The question is which biaxial strain in the (0001) plane gives HfSiO4 (R-3m) a strain normal to the plane of 1.004 %, within 0.200 %. Runs at several settings with PBE in SIESTA 5.4.2 answer it. For reference, the available settings are -1.5, -0.75, +0.75 and +1.5 %, and no others.

The search starts at -1.5 %, with a result of 1.792 %.
The value so far is too high. Since a crystal that is stretched in a plane usually gets thinner across it, the next run moves to -0.75 %, which gives 0.889 %.
The result meets the target within the tolerance, which ends the search after two runs.
Between the runs made, 1.004 % is reached at about -0.846 %, according to an interpolation.